The target is a minimum direct gap of 2.166 eV ± 0.020 eV for Cs2Pb2Br3Cl3 (P-4m2). The pressure is varied, and each setting is evaluated with HSE06 in VASP 6.6.1. These calculations start from structures relaxed with a different method, PBEsol. Runs can be carried out at 0, 1, 2 and 4 GPa and at no other settings.

The search was started at 0 GPa, where a value of 2.367 eV was obtained.

The first run was made at the extreme end of the available settings, and its result was too high. Only settings on one side therefore remain, and 1 GPa was taken next. It gave 2.166 eV.

With this result inside the tolerance, the search was concluded after two runs.